# Among crystals that contain selenium: a crystal with a specified minimum direct gap

This brief searches 9 crystals that contain selenium for a minimum direct gap of 5.25 eV within 0.09 eV. Candidates are calculated one by one with DD-RSH-CAM in VASP 6.6.1. Each structure had first been relaxed with PBEsol.

The candidates are listed below with their mean atomic mass, which is already known.

```
candidate,structure,mean atomic mass (u)
NbAu3Te3Se,R3m,143
NbCu3Te3Se,R3m,93
NbAg3Te3Se,R3m,110
Sc2Se3,P-3m1,65
Li3NbTe3Se,R3m,72
Li6SeS2,I4/mmm,21
Y2Se3,P-3m1,83
Na6SeS2,I4/mmm,31
K6SeS2,I4/mmm,42
```

The choice is guided by earlier results for crystals that contain selenium: where the mean atomic mass is higher, the minimum direct gap is mostly smaller. The search starts with K6SeS2, which gives 4.52 eV. Below target. Next is Li6SeS2, whose mean atomic mass is lower, at 21 u. It returns 5.29 eV. The result is close enough to the target, and the search among crystals stops here.